Calculations with PBE in Quantum ESPRESSO are used to find the pressure at which the mean nearest-neighbour distance of La2SnS2N2 (P-6m2) comes to 2.518 Å, allowing a deviation of 0.002 Å. The available settings are restricted to 0, 1, 2 and 3 GPa, and no intermediate values can be computed.

A first calculation at 0 GPa yields 2.529 Å. At this stage the result is too high. It is known that pressure usually brings the atoms closer together, and the search therefore moves to 1 GPa, where the value is 2.517 Å. It agrees with the target of 2.518 Å within the tolerance, which concludes the search. If one interpolates between the runs, the setting for exactly 2.518 Å is about 0.92 GPa.